The search covers 15 crystals of space group P-3m1, looking for a Young's modulus of 445.98 GPa within 20.00 GPa. I calculated the Young's modulus for one candidate at a time, with PBEsol in the unnamed plane-wave code.

Here is the volume per atom of each candidate, taken from earlier calculations:

```
candidate   volume per atom (Å³)
Ba3ZrTi2O9                13.163
InCu2Au                   15.760
Ba3Zr2PbO9                14.907
Gd2O3                     13.851
Nb4Ru2CN                  13.463
SrCaCu2P2                 18.916
ZnNiPb2                   20.660
Sr2MgS3                   23.309
Hf2CN4                    12.137
La3Sb2S                   30.382
TiTaN2                    10.129
AlGaCu2O4                 10.398
Al2InN3                    9.701
SrPbO2                    16.867
Hf2NbCN2                  11.370
```

A helpful pattern from earlier work on crystals of space group P-3m1 is that those with a larger volume per atom mostly have a lower Young's modulus. We can use that to decide which candidate to try. I started with TiTaN2, which gives 526.16 GPa. That is too high, so the next candidate should have a larger volume per atom: Nb4Ru2CN, with a volume per atom of 13.463 Å³. It gives 241.20 GPa. The last two results, joined by a straight line, reach the target at a volume per atom near 11.067 Å³. Hf2NbCN2 is the nearest remaining candidate, at 11.370 Å³, and comes out at 458.78 GPa. This crystal is the answer, since its result is within the tolerance of the target.